# Screening of crystals of three elements for a target effective hole mass

Calculations with PBEsol in VASP are used to find, among 13 crystals of three elements, one with an effective hole mass of 0.35 mₑ within 0.05 mₑ. Each calculation treats a single candidate.

Values of the band gap are available for every candidate from prior calculations. They are given in the table.

```
candidate  structure  band gap (eV)
AlGa5As6          Pm          0.600
Si2PbN4           Cc          0.889
Cd5HgTe6          Cm          0.369
LiHS          Pmc2_1          3.314
Zn7HgTe8          Pm          0.787
Na2Si2Se5       Cmcm          2.428
ZrHf2N4          R3m          0.671
ZrSnO4          Cmmm          2.120
Y3Sn6N11        P4bm          0.870
Zn3CdP8         C222          0.787
Mg5Cd3S8        Cmm2          2.231
Zn3WN4          P2_1          0.640
Al3BiAs2        Imm2          0.554
```

The selection relies on a trend found earlier for crystals of three elements: a larger band gap mostly accompanies a larger effective hole mass. Cd5HgTe6 is calculated first and gives 0.09 mₑ. Too low a result calls for a larger band gap. The candidate Y3Sn6N11, at 0.870 eV, gives 1.36 mₑ. A straight line through the last two results places the target at a band gap of about 0.472 eV. Of the remaining candidates, Al3BiAs2 comes nearest (0.554 eV), and it gives 0.35 mₑ. This is the crystal that was looked for, and the search stops here.